The question is which of 9 crystals that contain vanadium has a formation energy within 0.100 eV/atom of -2.699 eV/atom. Calculations with r2SCAN in VASP 6.6.1 are made for one candidate after another. Earlier calculations provide the mean nearest-neighbour distance of the candidates. The following table summarises them.

```
candidate	structure	mean nearest-neighbour distance (Å)
VGaO4	Cmcm	1.75
TaNbVC3	P-3m1	2.18
SrV2O6	Fm-3m	1.96
V2W2BC3	Cm	2.00
VMn3	Cu3Au type	2.51
K3TaV2O9	P4/mmm	2.07
NbV3Rh12	Im-3m	2.67
TiTaVN3	Imm2	2.10
VMo3Si4Ge4	Imm2	2.61
```

Among crystals that contain vanadium, a larger mean nearest-neighbour distance mostly goes with a higher formation energy, as earlier results show. The search uses this to choose the next candidate.

Beginning with TiTaVN3, the calculated formation energy is -1.418 eV/atom. Since the result lies above the target, a crystal with a smaller mean nearest-neighbour distance is taken next: SrV2O6, at 1.96 Å, which gives -2.669 eV/atom. The target was -2.699 eV/atom, and this result lies within the tolerance. This crystal is therefore the one that was sought.